The question was at which pressure the minimum direct gap of ZrPbSeO2 (P4/mmm) reaches 1.105 eV, to within 0.007 eV. I've tried to answer it with optB88-vdW calculations in CP2K. For the geometries, I used structures that had been relaxed with PBEsol beforehand. I should mention that I'm limited to 0, 2.5, 5 and 7.5 GPa, and runs at any other setting aren't possible.

To begin with I did a run at 0 GPa and got 1.145 eV.

The first run used a setting at one end of the range, and its result was too high. That leaves only the settings on one side, so I tried 5 GPa next, which gave 1.058 eV.

Going by a straight line through the two most recent runs, the target should lie near 2.3 GPa. I used the nearest available setting, 2.5 GPa, which gave 1.101 eV.

That falls within the tolerance, so no further runs were needed.